The lattice parameter b of ZrSi2O6 (C222) depends on the pressure. We seek the setting that gives 9.458 Å, within 0.020 Å, using calculations with r2SCAN in the unnamed code. The admissible settings for a run are 0, 2, 4 and 8 GPa. No other values can be treated.

At 4 GPa, the initial run gives 9.719 Å.

We know from physics that pressure usually shortens the lattice parameters. With the present value too high, the appropriate next setting is 8 GPa, and the calculation there gives 9.447 Å.

This value is close enough to 9.458 Å, and the search is complete after two runs.